# Screening films with (010) faces that contain oxygen for a target ionisation energy

This search covers 12 films with (010) faces that contain oxygen. The aim is an ionisation energy of 5.9 eV, within 0.1 eV, calculated with SCAN in VASP, one crystal after another. The structures come from an earlier relaxation with r2SCAN, a different method from the one used here.

Earlier calculations give the band gap for each candidate, listed in the table below.

```
candidate       crystal structure    film  band gap (eV)
TaNbO5(010)                P2_1/m   9.6 Å            2.4
TiSiO4(010)                Pmc2_1  15.3 Å            3.5
Al2SiGeO7(010)                 Cm   7.8 Å            3.5
ZrHfTi2O8(010)               Imm2  10.1 Å            2.1
V2CdO6(010)                  C2/m   3.6 Å            2.9
MgZnO2(010)                Pmc2_1  16.8 Å            2.1
ZrSiGe2O8(010)               Cmmm   9.6 Å            2.4
Ag2SO4(010)                  Fddd  14.2 Å            1.6
Ta2O5(010)                   Cmmm  13.1 Å            1.3
NaHO(010)                  P2_1/m   5.1 Å            3.0
TiO2(010)                    Pbca   4.6 Å            3.8
LiGaO2(010)                Pna2_1   9.6 Å            3.3
```

The choice follows a trend from earlier results: in films with (010) faces that contain oxygen, the band gap and ionisation energy mostly rise together, so a larger band gap points to a higher ionisation energy. We begin the search at ZrSiGe2O8(010), which yields 7.2 eV. That is too high, so we move to a crystal with a smaller band gap: Ta2O5(010), at 1.3 eV. It gives 5.9 eV. This crystal is the one the search looks for, so it stops here.